# Finding the pressure that gives SiGe (zinc blende) a chosen volume per atom

At which pressure does the volume per atom of SiGe (zinc blende) reach 21.43 Å³, within 0.03 Å³? Calculations with optB86b-vdW in VASP answer this. The choice is limited to 0, 0.5, 1, 1.5 and 2 GPa, since runs are possible only there.

Starting at 0 GPa, the value is 21.57 Å³.
0.5 GPa comes next and gives 21.44 Å³. It was chosen because the value so far is too high and pressure lowers the volume per atom.
That lies close enough to the target of 21.43 Å³, and the search stops here.